At which biaxial strain in the (11-20) plane does the volume per atom of AlGa3In4N8 (P3m1) reach 13.201 Å³, within 0.010 Å³? Calculations with PBEsol in VASP 6.6.1 answer this. We can run at -1.5, -1, -0.5 and 0 % and at no other setting.

The first run, at -1.5 %, gives 13.054 Å³. So far the result is too low, and stretching a crystal usually gives it more volume. The search therefore moves to -0.5 %, with 13.203 Å³. That is within tolerance, so no further run is needed. The search took two runs. Interpolation between the runs gives about -0.513 % for exactly 13.201 Å³.